# Tuning the volume per atom of Nb3Ag2TeS6 (Amm2) by biaxial strain in the (001) plane

For Nb3Ag2TeS6 (Amm2), the question was at which biaxial strain in the (001) plane its volume per atom would equal 18.323 Å³, to within 0.070 Å³. Runs with PET-OMAD-S in UPET 0.3.1 were made to answer it. Runs were possible at -3, -1.5, 0, +1.5 and +3 % and at no intermediate or further settings.

The first run, at +3 %, gave 19.755 Å³.
The value so far was too high. Since stretching a crystal usually gives it more volume, the next run used 0 %, which gave 19.039 Å³.
A straight line through the last two runs reached the target at about -3.0 %. The nearest available setting was -3 %, which gave 18.352 Å³.
That value was close enough to 18.323 Å³, and no further runs were made. In total the search took three runs.